Our goal here: a mean nearest-neighbour distance of 1.7114 Å for ZnBe3O4 (I-42m), within 0.0005 Å, by choosing the right biaxial strain in the (001) plane. All runs are done with PBE in SIESTA 5.4.2. The available settings are 0, +0.5, +1 and +1.5 %. Nothing in between can be computed.

At +1.5 %, our first calculation gives 1.7146 Å.

We know that stretching a crystal usually moves its atoms apart. With the current value too high, that points towards +1 %, and the run there gives 1.7111 Å.

That is close enough to 1.7114 Å, and the search ends after two runs.

Between the runs, an interpolation puts exactly 1.7114 Å at roughly +1.043 %.